## CrGe2Se3 (Immm): finding the right share of Se replaced by S for a target lattice parameter c

We want the lattice parameter c of CrGe2Se3 (Immm) at 11.6866 Å, within 0.0200 Å, and need the share of Se replaced by S that gets us there. Method: r2SCAN, program: VASP. The available settings are limited to 0, 33.3, 66.7 and 100 %, and the answer must be sought among these.

Starting point 66.7 %, result 11.3532 Å. That is too low, and one run doesn't show which way to go, so we tried 0 % next. It gives 11.6964 Å. This falls within the tolerance of the target, and the search ends after two runs. By interpolation between runs, 11.6866 Å exactly would sit at about 1.9 %.